Finding the pressure that gives Na2SnPbI6 (P4/mmm) a target lattice parameter c

Calculations with PBEsol in VASP are used to find out at which pressure the lattice parameter c of Na2SnPbI6 (P4/mmm) equals 5.776 Å, to within 0.020 Å. Calculations are possible at 0, 1.5, 3 and 6 GPa. Settings in between these values are not covered.

A first run is made at 0 GPa. It gives 6.180 Å. The current result is too high. Since pressure usually shortens the lattice parameters, the next setting is chosen on the side that corrects this, which is 3 GPa. It gives 5.926 Å. A linear estimate from the last two results places the target near 4.8 GPa. The next run is therefore at 6 GPa, the closest setting available, and it gives 5.763 Å. The search is complete after three runs, because this value is within the tolerance.